For SnPbO2 (P4/nmm), find the biaxial strain in the (001) plane at which the band gap comes to 1.03 eV within 0.02 eV. Each run is a calculation with r2SCAN in VASP 6.6.1. The crystal structures were relaxed beforehand with another method, PBE+D3(BJ). Only the following settings are available: -1.6, -0.8, 0, +0.8 and +1.6 %.

The first run, at 0 %, gives 0.94 eV.
Too low so far. A second run at −0.8 %, needed to see the direction, gives 0.84 eV.
Drawing a straight line through the last two results puts the target at about +0.72 %, so +0.8 % is run next and gives 1.03 eV.
Result: +0.8 %, where the value is 1.03 eV. It took three runs to get there.